Of 8 crystals that contain nitrogen, one was sought with a density of states near the Fermi level of 0.41 states/eV per atom, within 0.01 states/eV per atom. The density of states near the Fermi level was calculated candidate by candidate, using PBE+SOC in SIESTA. Geometry: relaxed with PBE prior to the calculations recorded here.

Known beforehand, the mean atomic mass of each candidate is listed below.

| candidate | mean atomic mass (u) |
|---|---|
| In4AsN3 (Amm2) | 72.03 |
| ZrHf4C2N3 (Imm2) | 87.12 |
| NbVN2 (P3m1) | 42.97 |
| Hf2Ti3N5 (R-3m) | 57.06 |
| Al4AsN3 (Amm2) | 28.11 |
| GaBPN (Pm) | 31.38 |
| AlBPN (Pm) | 20.69 |
| ZrTiN2 (R-3m) | 41.78 |

Guide for the choice: in earlier results for crystals that contain nitrogen, those with a higher mean atomic mass mostly also had a higher density of states near the Fermi level.

Run 1 was on NbVN2. The density of states near the Fermi level came to 0.55 states/eV per atom. The last result was above the target. Next was Al4AsN3, chosen for its lower mean atomic mass of 28.11 u, and it gave 0.10 states/eV per atom. Linear estimate from the last two results: target at a mean atomic mass of about 38.35 u. Closest remaining candidate was ZrTiN2 (41.78 u). Result: 0.40 states/eV per atom. The value fell within the tolerance, so the search ended with this crystal.